This record follows a search for the thickness of a film with (010) faces that brings the density of states near the Fermi level of TaW2Mo (Cmm2) to 0.684 states/eV per atom, within 0.010 states/eV per atom. All runs used LDA in Quantum ESPRESSO. Before these calculations, all structures had been relaxed with PBEsol. Results can be looked up for the settings 4.5, 6.8, 9 and 11.3 Å, but not for any intermediate setting.

At 6.8 Å, the first run gives 0.952 states/eV per atom. Too high. Since one point says nothing about the direction, we make a second run at 11.3 Å, which gives 0.685 states/eV per atom. The result lies within the tolerance, and no further runs are needed.